**The strain along [11-20] under uniaxial stress at which HfTe2 (CdI2 type) reaches a target uniaxial stress**

For HfTe2 (CdI2 type), we search for the strain along [11-20] under uniaxial stress that gives a uniaxial stress of -1.23 GPa, within 0.10 GPa, using r2SCAN+D3(BJ) as implemented in VASP. We compute this quantity only at -1.6, -0.8, +0.8 and +1.6 %.

Starting at -0.8 %, we obtain a value of -0.62 GPa.

Because more stretching needs more tensile stress and the present value is too high, we choose -1.6 % as the next setting. It gives -1.28 GPa. This result lies within the tolerance, and the search ends.